## Screening crystals that contain cadmium by formation energy

The task is to find which of 10 crystals that contain cadmium has a formation energy of -1.257 eV/atom, to within 0.070 eV/atom. We work through the candidates one by one. The calculations use PBEsol in VASP 6.6.1. The following table lists the mean atomic mass of the candidates, which is already known.

```
candidate	mean atomic mass (u)
CdPd5Se (P4/mmm)	103
RbCdP (P4/nmm)	76
Zn2CdO3 (P6_3mc)	49
CdGeAs2 (I-42d)	84
Cd5HgTeSe5 (P3m1)	107
MgCd3SiSnO8 (R3m)	45
ZnCdHg4S6 (Cm)	98
CdSi2SnO6 (C2/c)	38
MnCdSb2 (P4/nmm)	103
Cd2SiSnO6 (Fm-3m)	47
```

Earlier results for crystals that contain cadmium show a trend. Those with a higher mean atomic mass mostly have a higher formation energy. I used this to choose the next candidate.

1. First we calculate CdPd5Se. It gives -0.293 eV/atom.
2. The result is above the target. The next candidate should have a lower mean atomic mass. We choose RbCdP, at 76 u. It gives -0.338 eV/atom.
3. Since the result is too high, we look for a lower mean atomic mass. MgCd3SiSnO8 has 45 u. Its result is -1.764 eV/atom.
4. A linear estimate from the last two results gives a mean atomic mass of about 56 u. Zn2CdO3 is the closest of the remaining candidates, with 49 u. It gives -1.293 eV/atom.

That matches the target of -1.257 eV/atom within the tolerance. The search ends with this crystal.